### A target ionisation energy sought across films that contain germanium

Out of 10 films that contain germanium, the search looks for one with an ionisation energy of 6.4 eV ± 0.1 eV. Each candidate is calculated in turn with PBE in GPAW 26.7.0. All calculations start from structures previously relaxed with PBEsol. Each candidate's band gap has already been calculated. The values are given in the table below.

```
candidate       crystal structure                     film  band gap (eV)
Si5Ge(100)                  I-4m2          3.9 Å, H-capped           2.19
SiGeO4(100)               P-42_1m                    6.5 Å           2.96
GeSe2(110)                  I-42d                    8.2 Å           1.44
CdGeAsP(11-20)                R3m                    8.1 Å           0.22
Mg4Be2Ge3(111)                  –  11 Å, Be at the surface           0.22
GeSnSeS(110)               Pmc2_1                   14.6 Å           0.79
GeSn(001)                    Pmma          6.2 Å, H-capped           0.70
Si2GeSnC2(010)                 Cm                    3.4 Å           1.30
Al2SiGeO7(010)                 Cm                   11.8 Å           2.83
Li2GeO3(100)               Cmc2_1                   14.4 Å           3.81
```

Earlier results for films that contain germanium show that those with a larger band gap mostly have a higher ionisation energy. This guides the choice of the next candidate. The search starts with Si2GeSnC2(010), which gives 4.9 eV. Too low, so the search moves to a larger band gap. Al2SiGeO7(010), with 2.83 eV, gives 7.0 eV. The straight line through the two most recent results reaches the target at a band gap of about 2.39 eV. Si5Ge(100), whose band gap of 2.19 eV is nearest, yields 5.0 eV. After three runs, the search is complete and has not found the wanted crystal. The interval from 2.19 eV to 2.83 eV is where its band gap is expected to lie, judging by the results so far and the search rule, yet no remaining candidate falls inside it. The value closest to the aim of 6.4 eV was 7.0 eV, obtained for Al2SiGeO7(010).